The density of TiCo3Ru3Mo (P4mm) should come to 10.352 g/cm³, within 0.010 g/cm³. Calculations in VASP 6.6.1 with r2SCAN show at which pressure this happens. Runs are possible only at 0, 2, 4 and 6 GPa.

At 0 GPa, the first result is 10.208 g/cm³. With the value too low, the search turns to 4 GPa, because pressure raises the density. The run gives 10.355 g/cm³. This lies within the tolerance, so the search ends after two runs. The runs, interpolated, place exactly 10.352 g/cm³ at roughly 3.92 GPa.